### Candidates among crystals that contain arsenic for a specified entropy at 298 K

I search 11 crystals that contain arsenic for an entropy at 298 K of 34.36 J/(K·mol of atoms) ± 0.80 J/(K·mol of atoms), calculating one candidate after another with PBEsol in VASP. For guidance, here is the mean atomic mass of each candidate, known beforehand.

| candidate | mean atomic mass (u) |
|---|---|
| Li4ZnCd3As4 (P-43m) | 60.8 |
| In4SbAs3 (P-43m) | 100.7 |
| IrAsSe (P2_13) | 115.4 |
| CaNi2As2 (I4/mmm) | 61.5 |
| Ba2AsCl (R-3m) | 96.3 |
| GaB3As4 (P-43m) | 50.2 |
| V3As (Pm-3n) | 56.9 |
| Mg3As2 (P-3m1) | 44.6 |
| AlIn3As4 (P-4m2) | 83.9 |
| CaPd2As2 (I4/mmm) | 80.6 |
| ScAsO4 (I4_1/amd) | 30.6 |

I rely on a trend from earlier results for crystals that contain arsenic: those whose mean atomic mass is higher mostly have an entropy at 298 K that is higher.

My first run is for CaPd2As2. The entropy at 298 K is 40.59 J/(K·mol of atoms).

That is too high, so I turn to a crystal with a lower mean atomic mass: CaNi2As2, at 61.5 u. It gives 34.57 J/(K·mol of atoms).

It matches the target of 34.36 J/(K·mol of atoms), and I stop after two runs.